We want to find, among 15 crystals of four elements, one with an effective electron mass of 1.011 mₑ, give or take 0.030 mₑ. Candidates are calculated one after another with PBE in CP2K 2026.2. Structures were not relaxed in these runs but taken from a prior relaxation with PBEsol. The minimum direct gap of each candidate is already known from earlier calculations and is listed below.

| candidate | minimum direct gap (eV) |
|---|---|
| ZnCd3Sn2O8 (Pm) | 0.61 |
| Hf2TiSiO8 (I-4m2) | 3.76 |
| HfFe2MoSb2 (R3m) | 0.44 |
| NbInPb2O6 (P4/mmm) | 1.58 |
| GaBPN (P3m1) | 0.53 |
| ScGaInN3 (P3m1) | 1.80 |
| BaCaZr2O6 (Pm) | 3.48 |
| Mg3CdSn2O8 (Imm2) | 2.02 |
| Al4GaSbAs4 (R3m) | 0.72 |
| HfSi2SnO8 (I-4m2) | 2.77 |
| ZrHf2TiO8 (Cm) | 3.16 |
| CaSnPbCl6 (P312) | 2.96 |
| ZrSiGe2O6 (Pmm2) | 2.34 |
| Sr2CaSn3O9 (P4/mmm) | 2.07 |
| BaSrHf2O6 (Fm-3m) | 3.67 |

Earlier results for crystals of four elements show that those with a larger minimum direct gap mostly have a larger effective electron mass, which guides the choice.

Starting with HfFe2MoSb2, the result is 0.394 mₑ.

This is below the target, so we move to a crystal with a larger minimum direct gap, namely ZrSiGe2O6 (2.34 eV), which gives 0.378 mₑ.

Against the rule of thumb, ZrSiGe2O6 ends up further from the target. The minimum direct gap is therefore only part of the picture, and the search continues. Since the value is too low, a crystal with a larger minimum direct gap comes next. That is Hf2TiSiO8, at 3.76 eV, and it yields 1.702 mₑ.

The linear estimate from the last two results is a minimum direct gap of about 3.02 eV. The closest remaining candidate is CaSnPbCl6, at 2.96 eV, which gives 0.615 mₑ.

The last two results, taken on a straight line, reach the target at a minimum direct gap of approximately 3.25 eV. The candidate closest to this value is ZrHf2TiO8 (3.16 eV), for which the result is 1.023 mₑ.

This is the crystal we were looking for, so the search ends here.